The search looks among 14 crystals that contain ruthenium for one with a density of 10.952 g/cm³, within 0.400 g/cm³. Each candidate is calculated in turn with PET-MAD-S 1.6 in UPET. The mean atomic mass is already available for each candidate. It is shown in the table.

```
candidate    structure  mean atomic mass (u)
RuWP2           Pmn2_1                 86.71
IrRuGe        P6_3/mmc                121.97
IrRu3             Pmm2                123.86
Sc3Ru2          P6_3/m                 67.40
RuS2            rutile                 55.06
PtRu           WC type                148.07
Y3Ru              Pnma                 91.95
Nb2Al3CuRu4       Amm2                 73.46
RuMo2           I4/mmm                 97.66
TaRu11             R32                107.73
TiAgIrRu          P3m1                112.26
RhRu3            P-6m2                101.53
TaRuP2            Pmm2                 85.99
AlRu         CsCl type                 64.03
```

Earlier results for crystals that contain ruthenium show that those with a higher mean atomic mass mostly have a higher density. This trend guided the choice of candidates.

The first candidate is AlRu. Its density is 8.029 g/cm³. This falls short of the target. TaRuP2 is chosen next, since its mean atomic mass of 85.99 u is higher. The result is 9.790 g/cm³. A straight line through the two latest results points to a mean atomic mass near 100.48 u. RhRu3 has a mean atomic mass of 101.53 u, the closest among those left. The result is 12.437 g/cm³. A linear estimate from the last two results gives a mean atomic mass of about 92.81 u. The closest remaining crystal is Y3Ru, at 91.95 u. Its result is 5.668 g/cm³. The last two results define a straight line. It reaches the target near a mean atomic mass of 99.43 u. RuMo2, with 97.66 u, is closest. It yields 10.721 g/cm³. The crystal meets the condition. The search took five runs.